We run VASP 6.6.1 with PBE on Na3I2Br (P-3m1) and change the biaxial strain in the (0001) plane until the mean nearest-neighbour distance lands on 3.1564 Å, within 0.0020 Å. Here the calculations cover 0, +1, +2 and +3 % and no other settings.

Our first try is at +3 %, and it comes out at 3.1947 Å. Right now we are too high. Here the physics helps: stretching a crystal usually moves its atoms apart. That points us to +1 %, which gives 3.1679 Å. Fitting a straight line to the last two results, we land at roughly +0.1 %. The closest setting is 0 %, and there we get 3.1553 Å. This one lands close enough to 3.1564 Å, inside the tolerance, and the search ends.

The table below lists every run from above, in the order we ran them.

```
strain (%)	mean nearest-neighbour distance (Å)
3	3.1947
1	3.1679
0	3.1553
```